The goal here is to find, among 11 crystals that contain aluminium, a crystal with a minimum direct gap of 6.58 eV, within 0.20 eV. Each candidate is calculated separately with HSE06@PBE in GPAW 26.7.0. The crystal structures were relaxed beforehand with PBE, a different method from the one used for these calculations.

The table below lists the mean atomic mass of each candidate, which is already known.

```
candidate   structure  mean atomic mass (u)
AlBiO3           C2/m                 56.79
AlIn2N3         I-4m2                 49.77
YAlO3          I4/mcm                 32.78
YAlSi2O7         C2/m                 25.82
YAl2InN4        P-42m                 39.21
Al4Sb3As        P-43m                 68.52
Al3GaAs2P2       Pmm2                 45.31
GaAlN2          P-4m2                 31.18
YAl2Ga3N6        P3m1                 36.34
Li2AlGaO4        C2/m                 21.82
YAl5N6           P3m1                 25.65
```

For crystals that contain aluminium, a higher mean atomic mass has mostly gone together with a smaller minimum direct gap in earlier results, and this helps us decide which candidate to try. A first calculation for Al3GaAs2P2 gives 2.15 eV. Too low. The next choice is Li2AlGaO4, with a lower mean atomic mass of 21.82 u, and it yields 6.46 eV. The search ends here, as this crystal matches what we were looking for.